Volume per atom among crystals that contain molybdenum

We calculate the volume per atom of 10 crystals that contain molybdenum one after the other with PBE in VASP 6.6.1, until a value lies within 0.7 Å³ of 11.4 Å³.

The mean atomic mass of each candidate is known in advance:

| candidate | structure | mean atomic mass (u) |
|---|---|---|
| PtMoGe4 | P2_1/m | 96.92 |
| MoBi2 | P6/mmm | 171.30 |
| VMoTe4 | P-6m2 | 109.55 |
| MoBi | rock salt | 152.47 |
| MgHfMo4B12 | P-3m1 | 39.80 |
| W3Mo2 | P-6m2 | 148.68 |
| SrMo2Ge2 | P4/mmm | 84.96 |
| MoSb | zinc blende | 108.86 |
| MoBr | Fd-3m | 87.93 |
| Zr3MoC | Pm-3m | 76.33 |

Within crystals that contain molybdenum, earlier results link a higher mean atomic mass to a larger volume per atom in most cases. Candidates are chosen with this in mind. The first candidate is VMoTe4, with a volume per atom of 27.9 Å³. That is too high, so a crystal with a lower mean atomic mass comes next: MgHfMo4B12, with a mean atomic mass of 39.80 u. It gives 9.0 Å³. Below target, so the search moves to Zr3MoC, with a higher mean atomic mass (76.33 u), and obtains 24.2 Å³. With three runs completed, the results and the guiding rule narrow the mean atomic mass of the wanted crystal to the range from 39.80 u to 76.33 u. The candidate list contains no untried crystal in this range, so the search ends here. The nearest result was 9.0 Å³, for MgHfMo4B12.